Finding the share of Ga replaced by Al that gives Ga3Sb3As4P2 (Cm) a chosen volume per atom

Suppose we want the volume per atom of Ga3Sb3As4P2 (Cm) to be 23.43 Å³, within 0.01 Å³. At which share of Ga replaced by Al does this happen? We find out through calculations with PBEsol, run in VASP 6.6.1. Only 0, 33.3, 66.7 and 100 % are available as settings for the runs, and any answer must be chosen from among them.

Our first calculation, at 100 %, yields 23.68 Å³. Since the first run sat at the edge of the available settings and its value was too high, all remaining candidates lie on one side. Of these, 66.7 % comes next, and it gives 23.59 Å³. A linear estimate from the last two runs points to roughly 7 %. The nearest setting we can use is 0 %, which gives 23.43 Å³. That result is close enough to the target, 23.43 Å³, and the search ends after three runs.